The aim was a strain normal to the plane of 1.634 % for SnO2 (P4_2/mnm), within 0.100 %, by adjusting the biaxial strain in the (001) plane. All runs were MACE-MPA-0 calculations in MACE 0.3.16. The calculations can only be run at -2, -1, +1 and +2 %.

At +1 %, the starting point, the result was -0.706 %. Because a crystal that is stretched in a plane usually gets thinner across it, a value that is too low tells you which side of the range to search. I therefore went to -1 % and got 0.760 %. Drawing a straight line through the last two results gives about -2.2 % for the target. The closest setting I could use was -2 %, and there the result was 1.578 %. That falls within the tolerance, so no further runs were needed.